Among 12 single layers, the aim is one with an ionisation energy of 7.3 eV, within 0.1 eV. Candidates are calculated one after another with HSEsol in VASP 6.6.1. The geometries come from a prior relaxation with PBEsol. The band gap for each candidate, from earlier calculations:

```
candidate  band gap (eV)
BAs                 1.16
SnO2                4.30
InBiBr6             3.89
GeS2                2.60
NiCl2               3.89
PtSnSe2S2           1.53
BP                  1.34
Sc2PbTe4            1.32
BN                  5.77
TiS3                1.08
Zr2SeS3             1.43
AgBiCl4             2.89
```

Earlier results for single layers point to a rule that holds for most of them: a larger band gap goes with a higher ionisation energy. The candidates were picked on that basis. Zr2SeS3 comes first. The calculation gives 6.6 eV. That is too low, so the next candidate has a larger band gap: GeS2, at 2.60 eV. It gives 6.4 eV. Against the rule of thumb, GeS2 moved the value away from the target. The band gap evidently does not decide alone. I continued from there. Since the value is too low, the next choice is InBiBr6, whose band gap is larger at 3.89 eV. The result is 7.8 eV. That is too high, so the next candidate has a smaller band gap: AgBiCl4, at 2.89 eV. It gives 7.3 eV. That meets the target of 7.3 eV, and the search stops after four runs.